**A target volume per atom for Si (diamond): search over the biaxial strain in the (111) plane**

The biaxial strain in the (111) plane is sought at which the volume per atom of Si (diamond) reaches 20.3 Å³, within 0.1 Å³. This is answered by calculations with PBE in SIESTA. Available settings: -1.5, 0, +1.5 and +3 %. No other settings can be run.

First, 0 % is tried. It gives 20.8 Å³. The present value is too high. The side to search is set by a known relation: stretching a crystal usually gives it more volume. Accordingly −1.5 % is used. It yields 20.3 Å³. This is within the tolerance, and the search ends.